## ScPb2PS6 (Fm-3m): setting the density by pressure

The goal is the pressure at which ScPb2PS6 (Fm-3m) has a density of 5.9 g/cm³, to within 0.1 g/cm³. Runs use optB86b-vdW in VASP. Only the settings 0, 2, 4 and 8 GPa are available for runs.

Starting at 0 GPa, the result is 5.4 g/cm³. Pressure raises the density. With the value so far too low, the search continues at 4 GPa, which yields 5.7 g/cm³. From a linear estimate the target lies at about 6.7 GPa. Running at the nearest setting, 8 GPa, yields 5.9 g/cm³. This meets the target of 5.9 g/cm³ within tolerance, and the search ends after three runs in total.